**Setting the lattice parameter c of MgZn2O3 (P3m1) by variation of pressure**

For MgZn2O3 (P3m1), the pressure is sought at which the lattice parameter c equals 7.8936 Å to within 0.0100 Å. The lattice parameter c is calculated with PBE using GPAW 26.7.0. Only the settings 0, 4, 8, 12 and 16 GPa were available for the calculations.

Starting at 8 GPa, the calculation yielded 7.8148 Å. It is known that pressure usually shortens the lattice parameters. As the present value is too low, the search moved to 0 GPa, which gave 7.9690 Å. A linear estimate from the last two results places the target near 3.9 GPa. The run at 4 GPa, the closest setting available, gave 7.8876 Å. This result falls within the accepted tolerance around the target of 7.8936 Å. No further setting was tested.